# Volume per atom search among crystals of space group P-6m2

The volume per atom of 11 crystals of space group P-6m2 is calculated one by one with PBE (VASP 6.6.1) until one reaches 21.33 Å³ within 1.00 Å³.

Listed below: candidates and mean atomic mass (known beforehand).

| candidate | mean atomic mass (u) |
|---|---|
| InAgAu2 | 154 |
| NbWB4 | 53 |
| Ge2PbC | 91 |
| Cd2BiCl | 117 |
| VWB4 | 46 |
| TaWB4 | 68 |
| Zr2NCl | 58 |
| Cs6IClO2 | 99 |
| AlCu6Rh | 64 |
| TaNb6P7 | 68 |
| LaCo3Rh3Sn4 | 100 |

The choice of candidates relies on earlier results for crystals of space group P-6m2, in which a higher mean atomic mass has mostly come with a larger volume per atom.

Start with VWB4: 8.81 Å³.

To bring the result up, Cs6IClO2 is calculated next, with a higher mean atomic mass of 99 u. It gives 41.53 Å³.

Too high, so the search moves to a lower mean atomic mass. NbWB4, with 53 u, gives 9.56 Å³.

This is too low, so the next candidate has a higher mean atomic mass: Ge2PbC, with 91 u. It gives 21.71 Å³.

Accepted as the crystal looked for. Total: four runs.